Finding the biaxial strain in the (0001) plane that gives Al2Ga3InN6 (R3) the wanted band gap

The question here is at which biaxial strain in the (0001) plane the band gap of Al2Ga3InN6 (R3) reaches 3.0 eV, within 0.1 eV. I answer it with calculations using HSE06@PBE in GPAW 26.7.0. These calculations start from structures relaxed earlier with PBEsol. The calculations can be set up at -3, -1.5, 0, +1.5 and +3 %, and at no other settings.

First run: at -3 %, the value is 3.5 eV. The value from the first run, taken at an end of the range, was too high. The settings left to try all lie on the same side of it. Of these, -1.5 % is next, with a result of 3.4 eV. The straight line through the two latest points crosses the target at roughly +4.5 %. At +3 %, the nearest setting, the value is 2.8 eV. A straight line through the last two runs reaches the target at about +1.5 %. The nearest available setting is +1.5 %, which gives 3.0 eV. With this result inside the tolerance, the search is complete after four runs.